### Which of the crystals that contain niobium has the wanted transverse speed of sound

Which of the 10 crystals that contain niobium has a transverse speed of sound of 2.53 km/s, within 0.10 km/s? We calculate the transverse speed of sound of one candidate after another with PBEsol in VASP.

We begin from the mean nearest-neighbour distances obtained in earlier calculations, shown for each candidate in the table that follows.

| candidate | structure | mean nearest-neighbour distance (Å) |
|---|---|---|
| NbAlC2 | R-3m | 2.1721 |
| NbVCN | P3m1 | 2.1261 |
| NbCu | P4/mmm | 2.7384 |
| NbV | P4/mmm | 2.6792 |
| Lu2TaNbSi4O16 | P-4m2 | 1.7138 |
| Ba2ZrNbO6 | Fm-3m | 2.2142 |
| NbAlC2 | P3m1 | 2.0519 |
| Nb3Si | Pm-3n | 2.6042 |
| NbMo2 | I4/mmm | 2.7299 |
| Li2NbAgS4 | P-42m | 2.3670 |

Among crystals that contain niobium, a larger mean nearest-neighbour distance has mostly gone together with a lower transverse speed of sound in earlier results. This trend, which we apply only within crystals that contain niobium, guides our choice. NbAlC2 (R-3m) is calculated first, and its transverse speed of sound is 4.92 km/s. Since the result is above the target, we turn to a crystal with a larger mean nearest-neighbour distance, namely NbCu (2.7384 Å). It gives 2.56 km/s. We have therefore found the crystal in question and can stop here.